Screening crystals that contain zirconium for a target maximum zone-centre phonon frequency without LO shift

This search identifies, among 11 crystals that contain zirconium, a crystal whose maximum zone-centre phonon frequency without LO shift equals 192.66 cm⁻¹ within 20.00 cm⁻¹, calculating one candidate at a time (MACE-MPA-0, MACE).

The table gives the known mean atomic mass of every candidate.

```json
[
  {"candidate": "ZrCo2Pt2", "structure": "I4/mmm", "mean atomic mass (u)": 119.8},
  {"candidate": "SrZrAl2O6", "structure": "Imm2", "mean atomic mass (u)": 32.9},
  {"candidate": "Zr2HfTi3N6", "structure": "Cm", "mean atomic mass (u)": 49.0},
  {"candidate": "ZrTaGe2", "structure": "P4/mmm", "mean atomic mass (u)": 104.4},
  {"candidate": "Zr3Si3N8", "structure": "Pm", "mean atomic mass (u)": 33.6},
  {"candidate": "Zr2HfNbO8", "structure": "R-3m", "mean atomic mass (u)": 48.5},
  {"candidate": "ZrMoN2", "structure": "R-3m", "mean atomic mass (u)": 53.8},
  {"candidate": "ZrHf6TaN8", "structure": "Fmm2", "mean atomic mass (u)": 90.9},
  {"candidate": "ZrHf2VO8", "structure": "C2/m", "mean atomic mass (u)": 52.3},
  {"candidate": "ZrTa4C5", "structure": "Immm", "mean atomic mass (u)": 87.5},
  {"candidate": "Zr2TiSiO8", "structure": "Cmm2", "mean atomic mass (u)": 32.2}
]
```

Guided by earlier results, in which crystals that contain zirconium with a higher mean atomic mass mostly show a lower maximum zone-centre phonon frequency without LO shift, the search proceeds accordingly.

The first candidate, ZrHf6TaN8, gives 592.98 cm⁻¹. This is too high, so a crystal with a higher mean atomic mass follows: ZrCo2Pt2 (119.8 u), giving 185.50 cm⁻¹. The search stops here: this is the crystal sought.